To find a band gap of 1.198 eV, within 0.080 eV, among 9 crystals that contain arsenic, I ran HSEsol calculations in the unnamed code for one candidate after another. These values refer to structures relaxed beforehand with PBE.

Each candidate's mean atomic mass, which was available beforehand, is given below.

| candidate | structure | mean atomic mass (u) |
|---|---|---|
| NaAlHg2As2 | Ibam | 100 |
| NaFeAsO4 | Pnma | 31 |
| ZrCoAs | P4_2/mmc | 75 |
| Al3Ga2Sb2As3 | R3m | 69 |
| Al2AsP | R3m | 40 |
| Al2AsP | Cm | 40 |
| AlGa2In2As5 | R3m | 77 |
| Mg4Cu4AsP3 | P-43m | 43 |
| Ga2AsP | P-4m2 | 61 |

Earlier results for crystals that contain arsenic show that those with a higher mean atomic mass mostly have a smaller band gap, and this is used to guide the choice of candidates.

The first candidate is NaAlHg2As2, with a calculated band gap of 0.000 eV. The value is too low. Moving to a lower mean atomic mass, the next candidate was Al3Ga2Sb2As3, with 69 u, and it gave 0.515 eV. That is too low, so the next candidate should have a lower mean atomic mass: Mg4Cu4AsP3, at 43 u. It gave 1.214 eV. This is the crystal in question, and the search ends after three runs.